Finding the share of Sc replaced by La at which ScAs (rock salt) reaches a given Debye temperature

I looked for the share of Sc replaced by La at which the Debye temperature of ScAs (rock salt) comes to 356.1 K, within 7.0 K, using PBEsol in Quantum ESPRESSO 7.5. The available settings for runs are 0, 25, 50 and 100 %, and no others.

At 0 %, the first run gives 411.5 K. With the first run at the limit of the range giving a value that was too high, every remaining setting lies on one side of it. Next in line was 25 %, which gave 356.6 K. This meets the target of 356.1 K within the tolerance, and the search stops after two runs.